Problem: at which biaxial strain in the (001) plane does the net spin moment per atom of MnFeCoNi (P2/m) reach 1.16 μB, within 0.01 μB? Calculations with PBE in Quantum ESPRESSO 7.5 answer this. Runs can be carried out at -2.25, -1.5, -0.75 and 0 % and at no other setting.

First run: -0.75 %, result 1.28 μB.

Too high. To find the direction, a second run follows at -1.5 %, with the result 1.22 μB.

From the last two runs, a straight line puts the target near -2.25 %. Taking the closest setting, -2.25 %, gives 1.17 μB.

This meets the target 1.16 μB within the tolerance. The search ends, having taken three runs.